Which of the crystals that contain magnesium has the wanted minimum direct gap

Task: among 10 crystals that contain magnesium, find one with a minimum direct gap of 4.701 eV, within 0.100 eV. The minimum direct gap is calculated one candidate at a time with PBEsol in Quantum ESPRESSO. Candidates and their mean nearest-neighbour distance, from earlier calculations:

| candidate | structure | mean nearest-neighbour distance (Å) |
|---|---|---|
| MgO | rock salt | 2.11 |
| MgS | NiAs type | 2.60 |
| Ca2MgWO6 | Fm-3m | 2.08 |
| Mg3ZnF8 | C2/m | 1.99 |
| Ba2MgI2Cl4 | I4/mmm | 2.67 |
| Li2MgGeO4 | C2/m | 1.96 |
| Mg5ZnS6 | C2/m | 2.56 |
| MgZnPb3Te5 | Cm | 2.85 |
| MgZn4Se5 | R3m | 2.45 |
| MgSc2O4 | spinel | 2.05 |

Among crystals that contain magnesium, those with a larger mean nearest-neighbour distance mostly have a smaller minimum direct gap, according to earlier results. The choice follows that. To begin, Mg5ZnS6 was calculated. It gives 2.155 eV. Too low. A crystal with a smaller mean nearest-neighbour distance comes next: Mg3ZnF8, at 1.99 Å. It gives 5.679 eV. The last two points suggest, on a straight line, a mean nearest-neighbour distance of about 2.15 Å. With 2.11 Å, MgO is the closest remaining choice, giving 4.634 eV. With this result, the crystal sought is identified.